The question here is which strain along [110] under uniaxial stress brings the mean nearest-neighbour distance of Li2SnPb (P4/mmm) to 3.047 Å within 0.001 Å, and we address it with MACE-MPA-0 in MACE. Only the settings -3, -1.5, 0, +1.5 and +3 % were available for the calculations, and any answer must be drawn from them.

The search opens with a run at 0 %, which gives 3.050 Å. The value so far was too high. Because stretching a crystal usually moves its atoms apart, the next run used -3 %, which gave 3.045 Å. The straight line through the two latest points crosses the target at about -1.8 %, and the nearest available setting, -1.5 %, yields 3.047 Å. The value is therefore acceptable, and the search concludes after three runs in total.